For BaHf2PbO6 (P4/mmm), the mean nearest-neighbour distance is to be brought to 2.239 Å within 0.001 Å by choosing the biaxial strain in the (110) plane. Runs use PBEsol in VASP 6.6.1. Runs are possible only at 0, +0.75, +1.5 and +2.25 %.

The search begins at 0 %, which gives 2.231 Å. +0.75 % is tried next because the value so far is too low and stretching a crystal usually moves its atoms apart. The result is 2.236 Å.

A straight line through the two latest points meets the target at roughly +1.20 %. Next is +1.5 %, the nearest available, giving 2.239 Å. This lies close enough to the target of 2.239 Å, and the search stops after three runs.